This section determines the pressure at which Al4Sb2AsP (Pmm2) has a mean nearest-neighbour distance of 2.470 Å, to within 0.004 Å, using PET-MAD-S 1.6 calculations in UPET 0.3.1. Only a fixed set of settings could be run, namely 0, 2, 4 and 8 GPa.

The first run, at 0 GPa, gave 2.496 Å. It is known that pressure usually brings the atoms closer together. Because the current value was too high, this pointed to 4 GPa as the next setting, and the run there gave 2.447 Å. The last two runs, joined by a straight line, point to about 2.1 GPa. I therefore calculated at 2 GPa and obtained 2.470 Å. This falls within the tolerance, and the search was complete.